The goal is a density of 9.27 g/cm³ for TaNb5C2N4 (C2/m), within 0.02 g/cm³. We vary the biaxial strain in the (010) plane and calculate each setting with r2SCAN in VASP. Only -1.6, -0.8, 0, +0.8 and +1.6 % are available as settings for the runs.

We start at 0 % and get 9.18 g/cm³. So far the result is too low. We know that stretching a crystal usually lowers its density, so the next run uses -1.6 % and gives 9.37 g/cm³.

A straight line through the last two runs reaches the target at about -0.76 %. The nearest available setting is -0.8 %, which gives 9.28 g/cm³. The result falls within the tolerance, and we stop after three runs.